# The biaxial strain in the (001) plane at which InCuAsCl (I2_12_12_1) reaches a target volume per atom

At which biaxial strain in the (001) plane does the volume per atom of InCuAsCl (I2_12_12_1) come to 24.68 Å³, within 0.02 Å³? We determine this with PET-MAD-S 1.6 in UPET. Calculations are possible at 0, +1.2, +2.4 and +3.6 % and at no intermediate or further settings.

We start at +1.2 % and obtain 24.56 Å³.

The value so far is too low. Since stretching a crystal usually gives it more volume, the next run moves to +2.4 %, which gives 24.67 Å³. With this value inside the tolerance, no further run is needed.